Among 11 crystals of space group Pmm2, a crystal is sought whose band gap equals 2.6 eV to within 0.1 eV. Candidates are calculated one after the other with GLLB-SC in GPAW. The calculations were performed on structures relaxed beforehand with r2SCAN. For all candidates, the mean atomic mass is available beforehand. The values are as follows.

```
candidate     mean atomic mass (u)
ZnPbSeS                       95.9
Zn3HgTe2Se2                  101.2
Al3InAs2P2                    50.9
Al3InP4                       40.0
Al3InAs4                      61.9
MgCdHg2S4                     83.3
MgCdHg2Se4                   106.7
MgZn2CdTe4                    97.2
YAgTeS                        89.1
Zn2Cd2TeSe2S                  84.1
MgCdHg2Te4                   131.0
```

In earlier results for crystals of space group Pmm2, the mean atomic mass and the band gap mostly move in opposite directions: a higher mean atomic mass goes with a smaller band gap. This is used to select candidates. For MgCdHg2Te4, the first candidate, the calculated band gap is 0.8 eV. As the value falls short of the target, the next candidate is chosen with a lower mean atomic mass. This is Al3InAs4 (61.9 u), which yields 2.3 eV. A straight line through the last two results puts the target at a mean atomic mass of about 48.1 u. Al3InAs2P2 comes nearest among those left, at 50.9 u. It gives 2.1 eV. The result for Al3InAs2P2 moved away from the target, contrary to the rule of thumb, so the mean atomic mass is evidently not the only factor. The search continues. With the value too low, Al3InP4 is chosen next for its lower mean atomic mass of 40.0 u. Its result is 2.6 eV. The search is complete, since this crystal meets the target, 2.6 eV.